The aim is to find which of 9 crystals of space group I4/mmm has a density of states near the Fermi level of 0.385 states/eV per atom, within 0.030 states/eV per atom. The density of states near the Fermi level is calculated with WC in Quantum ESPRESSO, one candidate at a time.

Earlier calculations provide the mean nearest-neighbour distances below for the candidates.

| candidate | mean nearest-neighbour distance (Å) |
|---|---|
| Sc2BC2 | 1.775 |
| Zr2Zn | 2.886 |
| NbPd3 | 2.750 |
| Hf2Zn | 2.874 |
| LaNi2B2C | 1.888 |
| Ga2SeO2 | 2.204 |
| Ti2Zn | 2.735 |
| NbGa3 | 2.670 |
| NbGe3 | 2.726 |

For crystals of space group I4/mmm, earlier results show mean nearest-neighbour distances and densities of states near the Fermi level rising together in most cases, and the choice of candidates follows this.

The density of states near the Fermi level of Zr2Zn, the first candidate, comes out as 1.090 states/eV per atom. This is too high, so a crystal with a smaller mean nearest-neighbour distance is next: LaNi2B2C, at 1.888 Å. It gives 0.373 states/eV per atom. This is within tolerance of the target, 0.385 states/eV per atom, so this crystal is the one sought. The search took two runs.